# Matching a target band gap within a set of crystals of 5 elements

We sought, among 10 crystals of 5 elements, one with a band gap of 3.9 eV, within 0.1 eV. The band gap was calculated for one candidate at a time, using LDA in VASP.

Values of the formation energy from earlier calculations are available for all candidates and are collected in the table below.

```
candidate       structure  formation energy (eV/atom)
LaNbSiGeO8          I-4m2                       -2.92
Mg2ZrSnS2O4          I4/m                       -1.98
SrCaNb4Sn2O12      I4/mmm                       -2.76
Li4Fe4TeSe3S4        P3m1                       -0.55
Ba3TaGa3Si2O14       P321                       -3.01
SrCaZnWO6              Pc                       -2.85
Tl2SnBiAsS6            P3                       -0.38
TaNbCr2CN3           P4mm                       -0.81
Al4B4As3PN4         P-6m2                       -0.36
Zr2HfTaNb4W4         Pmm2                       -0.02
```

For crystals of 5 elements, earlier results indicate that the band gap is mostly smaller where the formation energy is higher. This served as a guide in the search.

For LaNbSiGeO8, the first candidate, the calculated band gap is 2.5 eV. Next, Ba3TaGa3Si2O14 was chosen for its lower formation energy of -3.01 eV/atom, since the previous value was too low. It yields 3.9 eV. No other candidates were needed, because this crystal meets the target of 3.9 eV within the tolerance.